At what biaxial strain in the (0001) plane does the maximum zone-centre phonon frequency without LO shift of NbTe2 (CdI2 type) come to 270 cm⁻¹, within 1 cm⁻¹? To answer this, we ran calculations with PBE+D3(BJ) in VASP 6.6.1 at a sequence of settings. The calculations could only be carried out at -3, -1.5, 0, +1.5 and +3 %, so the answer has to be read from these settings.

Our starting point was -1.5 %, where the calculation gave 265 cm⁻¹.

That was lower than wanted, but one run could not show which way to go, so we probed at +1.5 % as well and found 254 cm⁻¹.

Following a straight line through the previous two results, we expected to meet the target at about -2.9 %. The closest available setting, -3 %, gave 270 cm⁻¹.

Since this is within the tolerance, the search was complete.